AlN (wurtzite): finding the biaxial strain in the (0001) plane that gives the wanted band gap

At what biaxial strain in the (0001) plane does the band gap of AlN (wurtzite) reach 3.97 eV, within 0.04 eV? We answer this with WC calculations in SIESTA. The calculations can be done at -1.2, 0, +1.2 and +2.4 %. No other settings are available.

At 0 %, the first run gives 4.21 eV. We are above the target, but one run gives no direction. The second run, at −1.2 %, gives 4.47 eV. The linear estimate from the last two runs is about +1.1 %. The nearest setting is +1.2 %. There we get 3.95 eV. This is close enough to the target of 3.97 eV, and we stop after three runs.